Determination of the biaxial strain in the (110) plane at which TiCu (P4/nmm) reaches a target volume per atom

The question is at which biaxial strain in the (110) plane the volume per atom of TiCu (P4/nmm) equals 13.500 Å³, to within 0.060 Å³. It is answered by r2SCAN calculations carried out in the unnamed plane-wave code. Runs are available only at the following settings: -3, -1.5, 0, +1.5 and +3 %.

The first run is made at +1.5 % and gives 14.365 Å³. Because stretching a crystal usually gives it more volume, and the value obtained so far is too high, the search moves to 0 %. This run gives 14.101 Å³.

From a linear estimate the target lies at about -3.4 %. At -3 %, the nearest available setting, the value is 13.524 Å³. At -3 %, with 13.524 Å³, the condition is fulfilled, and the search ends after three runs.

Summary of all runs, in the order carried out:

\begin{tabular}{lr}
\hline
strain (\%) & volume per atom (Å³) \\
\hline
1.5 & 14.365 \\
0 & 14.101 \\
-3 & 13.524 \\
\hline
\end{tabular}